This page records a search among 16 crystals that contain tantalum for a bulk modulus of 125.94 GPa, within 6.00 GPa. Each candidate is calculated in turn with PET-MAD-S 1.6 in UPET.

From earlier calculations, the following values of mean nearest-neighbour distance are available for the candidates:

| candidate | structure | mean nearest-neighbour distance (Å) |
|---|---|---|
| Ta3NbAs2P2 | Cm | 2.553 |
| TaNb2P3 | Cm | 2.536 |
| Ta2W3MoN6 | Amm2 | 2.185 |
| TaNbC2 | Fd-3m | 2.230 |
| TiTa2VC2 | Pm | 2.107 |
| Ta2NbC3 | Immm | 2.220 |
| Ta6C2N | P312 | 2.163 |
| TaNb7N8 | Fmm2 | 2.227 |
| Zr2TaNb2N5 | R3m | 2.216 |
| HfTaNbC3 | Imm2 | 2.240 |
| Ta3NbC4 | R-3m | 2.229 |
| Ti2TaNbSi4 | Pmm2 | 2.587 |
| TaVN2 | Pmm2 | 2.145 |
| ScTaP2 | P-6m2 | 2.560 |
| HfTaAlC | P-3m1 | 2.372 |
| TaSbO5 | Pm | 1.920 |

The candidates were chosen with the help of a trend seen in earlier results for crystals that contain tantalum: where the mean nearest-neighbour distance is larger, the bulk modulus is mostly lower.

1. First, TaNbC2 is tried, giving 230.05 GPa.
2. The result is above the target. ScTaP2, whose mean nearest-neighbour distance is larger (2.560 Å), is calculated next, and 129.93 GPa is obtained.

The search is complete at this point. The crystal sought is this one, found after two runs.